Target: a surface energy of 0.757 J/m² for AlAs (wurtzite), within 0.001 J/m². Variable: thickness of a film with (10-10) faces. Method: r2SCAN in the unnamed plane-wave code. The available settings are restricted to 3.5, 6.9, 10.4 and 13.9 Å.

A first calculation at 13.9 Å gives 0.759 J/m².

Because the starting setting lies at the edge of the range and its result is too high, the remaining settings all lie on one side. Of these, 10.4 Å is run next and yields 0.757 J/m². This is within the tolerance of the target, and the search stops after two runs.